### Finding the biaxial strain in the (001) plane that gives ZrNbMo2N4 (P2/m) a desired density

For ZrNbMo2N4 (P2/m), the biaxial strain in the (001) plane is sought at which its density comes to 8.75 g/cm³, within 0.02 g/cm³, by means of PBEsol calculations performed with the unnamed plane-wave code. Calculations are available only at -1.5, -0.75, 0, +0.75 and +1.5 %, so the answer can be given only in terms of these settings.

The first setting tried is 0 %, which gives 8.55 g/cm³.

The present value is too low. Given that stretching a crystal usually lowers its density, the appropriate step is towards -0.75 %, and the run at that setting returned 8.64 g/cm³.

From a straight line through the last two results, the target should be reached at about -1.67 %, and the run at the nearest available setting, -1.5 %, yields 8.75 g/cm³.

With this value inside the tolerance, the search is complete, having taken three runs in total.